The question is which biaxial strain in the (0001) plane gives Mg2ZnO3 (P-3m1) a minimum direct gap of 2.98 eV, within a tolerance of 0.01 eV. Each step is a calculation with PBEsol, carried out in VASP. Because runs can only be performed at 0, +1, +2 and +3 %, the question comes down to choosing among these settings.

At 0 %, the opening run comes out at 3.13 eV. The search began at the edge of the range, where the result turned out too high. That narrowed the options to settings on one side only, and the following run, with +1 %, gives 3.06 eV. A straight line through the last two runs reaches the target at about +2.1 %. The nearest available setting is +2 %, which gives 2.98 eV. This result is close enough to the target of 2.98 eV, and the search stops.